The question addressed was at which biaxial strain in the (0001) plane the density of MoN (NiAs type) attains 9.142 g/cm³, within 0.010 g/cm³. It was answered by PBEsol calculations performed with the unnamed plane-wave code. Only the settings 0, +0.75, +1.5 and +2.25 % can be used for the runs.

The starting point was 0 %, for which 9.337 g/cm³ was found. So far the result is too high. It is known that stretching a crystal usually lowers its density. Accordingly, +1.5 % is chosen as the next setting, and 9.141 g/cm³ is obtained. This lies within the tolerance, and the search is ended. The setting at which exactly 9.142 g/cm³ would be obtained is estimated by interpolation at about +1.492 %.